The question addressed is which of 15 crystals that contain silver reaches a bulk modulus of 121.43 GPa, within 5.00 GPa. The bulk modulus is obtained candidate by candidate from PET-MAD-S 1.6 calculations in UPET 0.3.1. The candidates and their formation energy, as known from earlier calculations, are given in the table below.

```
candidate	formation energy (eV/atom)
CuAg3Ge4P4S4 (R3m)	-0.1846
TiAlAgRu (I-4m2)	-0.3069
K2AgBr3 (P-3m1)	-1.5557
CsRbInAgI6 (F-43m)	-1.1674
BeAg2SnS4 (I-42m)	-0.5496
In2Ag2Te3Se (Amm2)	-0.3466
ScInAg2S4 (I-4)	-0.9506
YMgAg (P6_3/mmc)	-0.2074
AlCu2Ag (R-3m)	-0.0647
AgPN2 (I-42d)	-0.2023
Cu3AgHg2Sn2Te8 (C2)	-0.1922
Zn4AlGaAg2Se8 (Amm2)	-0.7458
Cu2AgRh (Heusler)	0.1025
Rb2AgBiCl6 (P4/mmm)	-1.4903
Al2CuAg (Pmm2)	-0.0458
```

The choice of candidates is guided by earlier results for crystals that contain silver, in which a higher formation energy mostly accompanies a higher bulk modulus.

The first candidate is Rb2AgBiCl6, with a calculated bulk modulus of 24.48 GPa. The value is below the target. A higher formation energy is therefore sought, and BeAg2SnS4 (−0.5496 eV/atom) is calculated next, giving 61.45 GPa. This is too low, so a crystal with a higher formation energy is taken next. The choice is Cu2AgRh, with a formation energy of 0.1025 eV/atom, and it gives 153.24 GPa. A straight line through the last two results puts the target at a formation energy of about −0.1235 eV/atom. Of the remaining candidates, AlCu2Ag comes closest, at −0.0647 eV/atom, and gives 122.56 GPa. The search among the crystals is therefore complete, with this crystal meeting the target of 121.43 GPa.